# A target electron affinity among films that contain lead

Which of 15 films that contain lead has an electron affinity of 1.71 eV, within 0.05 eV? The electron affinity is calculated with HSE06@PBE in GPAW, one candidate at a time. The structures were relaxed with a different method, r2SCAN, before these calculations.

Previous calculations provide the band gap for all candidates:

| candidate | crystal structure | film | band gap (eV) |
|---|---|---|---|
| SnPbTeSe(11-20) | R3m | 8.8 Å | 1.297 |
| Li2GePbS4(100) | I-42m | 13.0 Å | 2.780 |
| PbS(001) | rock salt | 8.9 Å | 1.480 |
| Pb7SeS6(110) | C2/m | 8.3 Å | 1.767 |
| PbHBrO(100) | Pnma | 3.6 Å | 3.592 |
| Pb4TeSe2S(001) | C2/m | 21.3 Å | 1.035 |
| Ca2PbO4(010) | Pbam | 4.9 Å | 3.141 |
| PbSbAsO6(11-20) | P312 | 5.2 Å | 4.693 |
| PbSO3(010) | P2_1/m | 10.6 Å | 4.147 |
| PbTe(001) | rock salt | 16.1 Å | 1.223 |
| PbCl2(010) | Pnma | 4.5 Å | 4.267 |
| ZnPbS2(11-20) | R3m | 5.8 Å | 2.505 |
| Pb2TeSe(001) | C2/m | 14.5 Å | 0.951 |
| CdPbSeS(11-20) | P3m1 | 8.1 Å | 2.113 |
| PbF2(001) | Pnma | 11.5 Å | 5.628 |

For films that contain lead, earlier results show that the electron affinity is mostly smaller where the band gap is larger. This helps in choosing which candidate to try. PbSO3(010) is calculated first. The result is 2.73 eV. The value lies above the target, so the next candidate needs a larger band gap. PbF2(001), with 5.628 eV, gives 1.72 eV. This crystal is the one that was looked for, and the search ends after two runs.